Our aim was to find a candidate among 11 films with (100) faces with a work function within 0.050 eV of 4.033 eV. The calculations were done one crystal at a time in GPAW with PBE. The table below lists the mean nearest-neighbour distance of each candidate, taken from earlier calculations.

| candidate | crystal structure | film | mean nearest-neighbour distance (Å) |
|---|---|---|---|
| Ga2GeSn(100) | – | 11 Å, Ge at the surface | 2.772 |
| AlGa(100) | Aem2 | 18.3 Å | 2.554 |
| TiMo(100) | Cmmm | 6.3 Å | 2.588 |
| HfWO4(100) | I-4m2 | 6.0 Å | 1.910 |
| LiIn4Cu(100) | I422 | 10.1 Å | 2.741 |
| ZnAl4Pd(100) | I422 | 9.3 Å | 2.541 |
| MgZn(100) | – | 8 Å, Mg at the surface | 2.758 |
| KZn2Ga2(100) | P4/nmm | 8.9 Å | 2.783 |
| Co2ReWP2(100) | Pmn2_1 | 7.6 Å | 2.274 |
| Al2CoNi(100) | P2_1 | 13.8 Å | 2.402 |
| SrSc2HfGe2(100) | I4mm | 8.5 Å | 2.821 |

Our choice was guided by earlier results for films with (100) faces, where those with a larger mean nearest-neighbour distance mostly have a smaller work function.

The first candidate is SrSc2HfGe2(100), and its work function comes out as 2.604 eV. Since this is too low, the next candidate should have a smaller mean nearest-neighbour distance. We chose Co2ReWP2(100) (2.274 Å) and got 4.962 eV. A linear estimate based on the last two results gives a mean nearest-neighbour distance of about 2.490 Å. Of the remaining crystals, ZnAl4Pd(100) is closest at 2.541 Å, and its result is 4.054 eV. Since this is within the tolerance of the target, we can stop here.